At what biaxial strain in the (001) plane does the volume per atom of NaI (rock salt) reach 33.854 Å³, to within 0.090 Å³? This is answered with a series of PBEsol calculations in VASP. Runs are possible at -1.2, 0, +1.2 and +2.4 % and at no other setting.

Starting at 0 % gives a value of 32.651 Å³. At this point the result is too low. It is known that stretching a crystal usually gives it more volume, so the search moves to +1.2 %, obtaining 33.279 Å³. Drawing a straight line through the two most recent points suggests about +2.3 %. The closest setting that can be used is +2.4 %, yielding 33.913 Å³. As this falls within the tolerance, the search is complete after three runs.

Each run discussed in this section appears in the table below, listed in the order in which it was made.

| strain (%) | volume per atom (Å³) |
|---|---|
| 0 | 32.651 |
| 1.2 | 33.279 |
| 2.4 | 33.913 |